Question: which strain along [100] under uniaxial stress brings the volume per atom of Rb2MoO4 (C2/m) to 20.123 Å³, within 0.009 Å³? Method: PET-OMAD-S in UPET. Runs are available only at 0, +0.75, +1.5 and +2.25 %.

First run: 20.190 Å³ at +2.25 %.

The value so far is too high. It is known that stretching a crystal usually gives it more volume. The next setting is therefore +1.5 %. It gives 20.126 Å³. This is within the tolerance of the target. The search ends.